Problem: at which thickness of a film with (110) faces does the mean nearest-neighbour distance of MgO (zinc blende) reach 1.9301 Å, within 0.0010 Å? I answer this with PET-OMAD-S calculations in UPET 0.3.1. Runs are only possible at 6.4, 8, 9.6 and 11.2 Å.

I start at 6.4 Å, which gives 1.9152 Å. I began with the setting at the end of the range. The value there is too low, so the remaining candidates all lie on one side, and I continue with 9.6 Å, which gives 1.9365 Å.

Since the results at 6.4 Å and 9.6 Å bracket the target, I run next at 8 Å, between the two, and get 1.9306 Å. I am now within the tolerance of the target and stop after three runs.